We look for a shear modulus of 24.75 GPa, to within 5.00 GPa, among 11 crystals of space group Pm, calculating the candidates one by one with PET-OMat-S in UPET. From earlier calculations, the mean nearest-neighbour distance of each candidate is already known, and the table below lists these values.

```
candidate      mean nearest-neighbour distance (Å)
Ce2Br3Cl3                                    2.976
W3MoSi7Ge                                    2.608
Fe3CoB4                                      1.964
TaCo3Ni3Mo                                   2.495
AlIn5P6                                      2.508
Sc3AlGa4As8                                  2.517
Ti4NiPt3Si8                                  2.442
NiCu2Ag2PdSn2                                2.705
AlGa5N6                                      1.944
AlIn3SbN3                                    2.058
Co2PtRuSi4                                   2.330
```

Earlier results for crystals of space group Pm show that those with a larger mean nearest-neighbour distance mostly have a lower shear modulus, and we use this to guide the choice. Starting with Ce2Br3Cl3, we get 13.70 GPa. The result is below the target, so we pick a crystal with a smaller mean nearest-neighbour distance. NiCu2Ag2PdSn2, at 2.705 Å, gives 25.88 GPa. NiCu2Ag2PdSn2 meets the target with 25.88 GPa, after two runs.